Which of 12 crystals that contain barium has a formation energy of -3.210 eV/atom, within 0.100 eV/atom? The formation energy is calculated for one candidate at a time with WC in SIESTA.

For each candidate, the volume per atom has already been calculated. These values are as follows.

```
candidate                  volume per atom (Å³)
BaYMg4 (P-6m2)                            28.26
Ba2LaTaO6 (C2/m)                          15.97
Ba2TiNbO6 (Fm-3m)                         13.14
BaTiS3 (P6_3/mmc)                         22.14
BaAu2Se2 (I4/mmm)                         24.05
Ba3BiN (P6_3/mmc)                         33.07
Ba2LaPO6 (Fm-3m)                          13.75
BaTiO3 (cubic perovskite)                 12.62
Ba3Ti2PbO9 (Cmmm)                         13.66
BaSrTiSnO6 (F-43m)                        13.11
Ba2ZrTiO6 (P4/mmm)                        13.70
BaCaZr2O6 (Amm2)                          14.36
```

Among crystals that contain barium, a larger volume per atom has in earlier results mostly gone together with a higher formation energy. The search makes use of this tendency. The search starts with BaAu2Se2, and the result is -0.739 eV/atom. The value lies above the target. Moving to a smaller volume per atom, the next choice is BaTiO3 (volume per atom: 12.62 Å³), with the result -3.386 eV/atom. A straight line through the last two results puts the target at a volume per atom of about 13.38 Å³. Of the remaining candidates, Ba2TiNbO6 comes closest (13.14 Å³), and it gives -3.235 eV/atom. This is the crystal that was sought, and the search ends here.